For Cd4TeSeS2 (Pm), the pressure giving a volume per atom of 27.274 Å³ within 0.050 Å³ is sought through PET-OMAD-S calculations in UPET. Within this study, simulations are restricted to 0, 0.5, 1, 1.5 and 2 GPa.

Initially, at 0 GPa, the value is 27.782 Å³. Because pressure lowers the volume per atom, a result that is too high points to 0.5 GPa as the next setting. This run gives 27.521 Å³.

Following a straight line through the latest pair of runs points to roughly 0.97 GPa. The calculation at 1 GPa returns 27.272 Å³. Agreement with the target of 27.274 Å³ is within the tolerance, which concludes the search after three runs.